At which biaxial strain in the (0001) plane does FePd (NiAs type) have a strain normal to the plane of -2.29 %, to within 0.20 %? We address this with MEAM calculations in LAMMPS. Only the settings -2, -1, +1 and +2 % were available for the runs.

The starting point is +1 %. It gives -1.17 %.

The result so far is too high. It is known that a crystal that is stretched in a plane usually gets thinner across it. The next run therefore uses +2 %. It gives -2.33 %.

This is close enough to the target value of -2.29 %. The search therefore ends.